For Bi (R-3m), we searched for the biaxial strain in the (0001) plane yielding a mean nearest-neighbour distance of 3.0772 Å within 0.0010 Å, with each run calculated at the rSCAN level in VASP. Runs can be carried out only at -1.5, -1, -0.5 and 0 %, with no intermediate settings.

Starting at 0 %, we obtain 3.0802 Å.

With the current value too high, the choice of the next setting follows from the fact that stretching a crystal usually moves its atoms apart. Accordingly, -0.5 % is calculated next and yields 3.0739 Å.

The target of 3.0772 Å lies between the results for the neighbouring settings -0.5 % and 0 %, but neither result is within the tolerance. The closer of the two is 0 %, with 3.0802 Å, and a straight line between the two results reaches the target at about -0.24 %.